We look for the biaxial strain in the (110) plane at which the volume per atom of CoN (zinc blende) reaches 9.46 Å³, within 0.01 Å³, and answer this with r2SCAN calculations in VASP. At present the workflow accepts just the settings -2, -1, 0, +1 and +2 %.

We begin with a run at 0 %, which gives 9.39 Å³. The current value is too low, and stretching a crystal usually gives it more volume. The next run therefore uses +1 % and returns 9.46 Å³. This falls within the tolerance, which completes the search in two runs.